# The Young's modulus of crystals of space group I2_12_12_1: a targeted search

Among 14 crystals of space group I2_12_12_1, a crystal is sought whose Young's modulus equals 295 GPa to within 7 GPa. Candidates are calculated one after the other with PBEsol in VASP. Earlier calculations provide the volume per atom for each candidate, as given in the following table.

<table>
<tr><th>candidate</th><th>volume per atom (Å³)</th></tr>
<tr><td>MgGeSbAs</td><td>27.687</td></tr>
<tr><td>Si2GeC</td><td>15.229</td></tr>
<tr><td>SbNO</td><td>19.908</td></tr>
<tr><td>SiSn</td><td>26.588</td></tr>
<tr><td>MgGeAsP</td><td>23.215</td></tr>
<tr><td>PNO</td><td>12.611</td></tr>
<tr><td>AsNO</td><td>15.075</td></tr>
<tr><td>CuBSeS</td><td>15.110</td></tr>
<tr><td>SiC</td><td>10.851</td></tr>
<tr><td>MgSiSbAs</td><td>26.469</td></tr>
<tr><td>ZnSiAsP</td><td>20.002</td></tr>
<tr><td>AlGaSbAs</td><td>25.702</td></tr>
<tr><td>AlGaAsP</td><td>21.497</td></tr>
<tr><td>AlAgTeSe</td><td>26.908</td></tr>
</table>

Within crystals of space group I2_12_12_1, earlier results show a lower Young's modulus mostly accompanying a larger volume per atom, which guides the selection. The search begins with SiSn, which gives 92 GPa. Since the value is too low, a candidate with a smaller volume per atom follows, namely SiC with 10.851 Å³. The calculation gives 291 GPa. Having reached the target after two runs, the search ends with this crystal.